The runs below search for the biaxial strain in the (0001) plane that gives SiO2 (P3_221) a band gap of 5.913 eV, allowing 0.008 eV either way. They were done with PBE+D3(BJ) in GPAW. The crystal structures had been relaxed with PBEsol before these calculations were made. Calculations exist at -1, 0, +1 and +2 %. Settings in between were not run.

The first setting tried is 0 %, and the result is 5.893 eV. That is too low, but one result alone does not tell which way to move. So the next run is at -1 %, which gives 5.931 eV. The results for -1 % and 0 % bracket the target of 5.913 eV. These are neighbouring settings, and neither gives a result inside the tolerance. The best available is -1 %, which gives 5.931 eV. Drawing a straight line between the two results, the target would be reached at about -0.5 %.